This entry finds the strain along [1-100] under uniaxial stress at which the volume per atom of Mg7Zn (P-6m2) reaches 21.795 Å³, within 0.010 Å³. Calculations with BEEF-vdW in VASP 6.6.1 supply each value. Only the settings -1, -0.5, 0, +0.5 and +1 % are available for this search.

At 0 %, the first calculation gives 21.731 Å³. So far the result is too low, and stretching a crystal usually gives it more volume. The next run therefore uses +1 % and yields 21.852 Å³. A straight line through the last two runs reaches the target at about +0.53 %. The nearest available setting is +0.5 %, and it gives 21.791 Å³. This result is close enough to 21.795 Å³, and the search ends after three runs.